You want to know what pressure brings the change in volume per atom of HgSnPb2 (Cm) to −9.274 %, give or take 0.300 %. I find out with PBEsol in VASP 6.6.1. The available runs cover 1.5, 3, 4.5 and 6 GPa, with nothing in between.

Starting at 3 GPa, I get a value of −5.173 %. That is too high, and one run does not tell me which way to go, so I make a second run at 1.5 GPa. It gives −2.777 %.

The linear estimate from the last two runs puts the target at about 5.6 GPa. At 6 GPa, the closest setting I can use, the value is −9.139 %. This meets the target −9.274 % within the tolerance, so no further runs are needed.